Crystals of space group I4/mmm screened for a prescribed density

This section describes a search among 10 crystals of space group I4/mmm for a density of 18.70 g/cm³, with a tolerance of 0.40 g/cm³. Calculations are performed with PBEsol in VASP 6.6.1, one candidate at a time. The mean atomic mass of each candidate is already known and is listed in the following table.

| candidate | mean atomic mass (u) |
|---|---|
| Zr3In | 97 |
| PtRh3 | 126 |
| Au2Pd10SeS | 112 |
| ScAl2InAs4 | 64 |
| Mn3Sn | 71 |
| Ru4N3 | 64 |
| Mg2ZnAs2 | 53 |
| Ni2PtSi6 | 53 |
| Pt3Mo | 170 |
| EuReBiSb | 167 |

In earlier results for crystals of space group I4/mmm, the density is mostly higher when the mean atomic mass is higher. The selection of candidates is based on this.

A first calculation is made for PtRh3, yielding 15.09 g/cm³. This result is below the target, so a crystal with a higher mean atomic mass is taken next: EuReBiSb, whose mean atomic mass is 167 u. It gives 11.55 g/cm³. Contrary to expectation, EuReBiSb gives a value further from the target. This indicates that the mean atomic mass is not all that counts, and further candidates are considered. A higher mean atomic mass is sought in the next candidate because the last result lies below the target. This leads to Pt3Mo, with 170 u, which gives 18.96 g/cm³. With this result inside the tolerance, the crystal is identified as the one sought, after three runs.